## Selection by volume per atom among crystals that contain copper

Among 10 crystals that contain copper, one with a volume per atom of 16.008 Å³, within 0.500 Å³, is sought. Candidates are calculated one at a time with r2SCAN+D3(BJ) in GPAW 26.7.0. Known mean atomic mass of the candidates:

\begin{tabular}{lrr}
\hline
candidate & structure & mean atomic mass (u) \\
\hline
CuS & P6\_3/mmc & 48 \\
BaCuSF & P4/nmm & 63 \\
CuSe & P4/nmm & 71 \\
CdCu2SiTe4 & I-42m & 97 \\
NbCuSe2O7 & Cmcm & 39 \\
KCuTe & P4/nmm & 77 \\
CuBiPCl & P3m1 & 85 \\
CuCl & zinc blende & 49 \\
Al2CuAgTe4 & I-4 & 92 \\
CuS2 & R-3m & 43 \\
\hline
\end{tabular}

In earlier results for crystals that contain copper, the volume per atom is mostly larger where the mean atomic mass is higher. Candidates are chosen accordingly.

Starting with CdCu2SiTe4 gives 27.402 Å³. Too high. Next is CuCl, whose mean atomic mass is lower at 49 u, giving 18.972 Å³. The result is too high, so NbCuSe2O7 follows, with a lower mean atomic mass of 39 u. It yields 13.134 Å³. A linear estimate from the last two results places the target near a mean atomic mass of 44 u. The closest remaining candidate is CuS2, at 43 u, giving 15.994 Å³. The value falls inside the tolerance, so the search stops with this crystal.